At which biaxial strain in the (100) plane does the mean nearest-neighbour distance of Na6WSiO8 (P2) reach 1.958 Å, within 0.001 Å? This is answered by calculations with PBEsol in the unnamed plane-wave code. The possible settings for a run are limited to -1, -0.5, 0, +0.5 and +1 %, so the answer has to be found among these values.

Starting at 0 %, the result is 1.952 Å. Because stretching a crystal usually moves its atoms apart, a result that is too low tells us which side to search next. The protocol takes +1 % and obtains 1.958 Å. This value satisfies the tolerance, so the protocol stops at this point.